CdGeO3 (R-3c): setting the minimum optical phonon frequency by changing the biaxial strain in the (0001) plane

This search looks for the biaxial strain in the (0001) plane at which the minimum optical phonon frequency of CdGeO3 (R-3c) comes to 54.3 cm⁻¹, within 1.0 cm⁻¹. Each run uses PBEsol in VASP 6.6.1. Only the values -2, -1, 0, +1 and +2 % can be sampled in the calculations.

At +2 %, the first run gives 70.2 cm⁻¹.

Run one used the outermost setting, and the value came out too high. The remaining settings are all on one side. The search moved to +1 %. This run gave 64.8 cm⁻¹.

A straight line through the last two runs reaches the target at about -0.9 %. The nearest available setting is -1 %, which gives 51.0 cm⁻¹.

The runs at -1 % and +1 % lie on either side of the target. The next setting, 0 %, lies between them and gives 58.4 cm⁻¹.

We found no setting that fits. -1 % and 0 % are neighbouring settings, and their results bracket the target of 54.3 cm⁻¹. Both fall outside the tolerance. -1 % gives the closest value, 51.0 cm⁻¹. A straight line between the two results meets the target at about -0.6 %.